Which of these 10 crystals of four elements has an effective hole mass of 0.137 mₑ, within 0.030 mₑ? We find out by calculating one candidate after another with PBEsol in GPAW.

The table lists the band gap of every candidate, taken from earlier calculations.

```
candidate          band gap (eV)
Li2ZnSnS4 (Pc)               2.2
Y2TlCuS4 (Cmcm)              0.7
Zn2BeSeS2 (P3m1)             1.9
CsAlSiO4 (Pnc2)              3.8
Cd6Te3Se2S (Pm)              0.4
SiGeSnN4 (Cm)                1.1
Mg6TeSeS4 (P3m1)             1.1
Al3Ga3In2As8 (C2)            0.5
Zn2BeCd3S6 (P3m1)            1.4
Na6AsPS8 (P-4)               1.6
```

Among crystals of four elements, a larger band gap has mostly gone with a larger effective hole mass in earlier results, so the search uses that.

1. The first run, for SiGeSnN4, gives 0.652 mₑ.
2. The result is above the target, so we move to a smaller band gap. Y2TlCuS4 has 0.7 eV and gives 0.651 mₑ.
3. Too high. So next a crystal with a smaller band gap: Cd6Te3Se2S, whose band gap is 0.4 eV. It gives 0.127 mₑ.

This crystal meets the condition, and the search ends here.